The task was to determine at which pressure H2C4SN (P2_1/c) has a lattice parameter c of 6.543 Å to within 0.030 Å. I answered it with rVV10 runs in the unnamed plane-wave code. I can only run calculations at the following settings: 0, 1.5, 3, 4.5 and 6 GPa.

I started at 0 GPa and obtained 6.972 Å. At this point the result is too high. I know that pressure usually shortens the lattice parameters, so the next setting to try is 1.5 GPa. It gave 6.717 Å. A straight line through the last two runs reaches the target at about 2.5 GPa. The nearest available setting is 3 GPa, which gave 6.558 Å. The result lies within the tolerance of the target, so no further runs are needed.